To locate the biaxial strain in the (0001) plane giving a volume per atom of 11.626 Å³ (within 0.100 Å³) for LaFeO3 (R-3c), a series of PBE calculations was run in VASP. The grid of settings comprised -4.5, -3, -1.5 and 0 % only.

A first calculation was made at 0 % and gave 12.297 Å³. The run so far had given a value that was too high. The next setting, -1.5 %, was taken on the side indicated because stretching a crystal usually gives it more volume. It yielded 12.076 Å³. The straight line through the previous two runs crossed the target at about -4.6 %. At -4.5 %, the setting nearest to this, the value was 11.361 Å³. A linear estimate from the last two runs placed the target near -3.4 %, so the next run was made at -3 %, the closest available setting. It gave 11.865 Å³. The settings -4.5 % and -3 % are neighbours, and the target of 11.626 Å³ lay between their results. Neither result fell within the tolerance, so the search ended without a match. The closest was -3 % at 11.865 Å³. A linear estimate between the two put the target near -3.7 %.

All runs described above are listed in the table below in the order in which they were performed.

```
strain (%)  volume per atom (Å³)
0                         12.297
-1.5                      12.076
-4.5                      11.361
-3                        11.865
```